## Screening crystals of space group P4/mmm by formation energy

Out of 12 crystals of space group P4/mmm, we want one whose formation energy comes to -2.0582 eV/atom, with a tolerance of 0.1000 eV/atom. The formation energy is computed with PBE in CP2K, one candidate after another. Before starting, here is the mean atomic mass of every candidate, taken as known.

```
candidate	mean atomic mass (u)
Ba2TaPO6	58
MgCdO2	42
TiCd2SiO6	40
CdFeCo2	72
Sr2MnHgO4	62
WMoSe6	94
LiZr2SbO6	41
Sr2CuTeO2	66
GaAuBi2	171
HfGeO4	53
Ga2Co	66
Ca2TiRuO6	33
```

Among crystals of space group P4/mmm, a higher mean atomic mass mostly goes with a higher formation energy, according to earlier results. That helps us decide which candidate to try. Our first candidate, Ba2TaPO6, gives a formation energy of -2.4681 eV/atom. To bring the result up, we choose CdFeCo2, whose mean atomic mass of 72 u is higher. Its result is 0.1249 eV/atom. Fitting a straight line to the last two results gives a mean atomic mass of about 60 u. The best match left is Sr2MnHgO4 (62 u), which comes out at -2.0615 eV/atom. This is the crystal we were looking for, so the search stops here.